The question is which strain along [0001] under uniaxial stress brings the volume per atom of Co3Si (P6_3/mmc) to 10.52 Å³, within 0.01 Å³. Calculations with BEEF-vdW in VASP answer it. The available settings are 0, +1, +2 and +3 %. No others can be run.

First setting: +1 %. Result: 10.57 Å³.

The value so far is too high. It is known that stretching a crystal usually gives it more volume. This points to 0 %. The run there gave 10.52 Å³.

This is close enough to 10.52 Å³. The search is complete.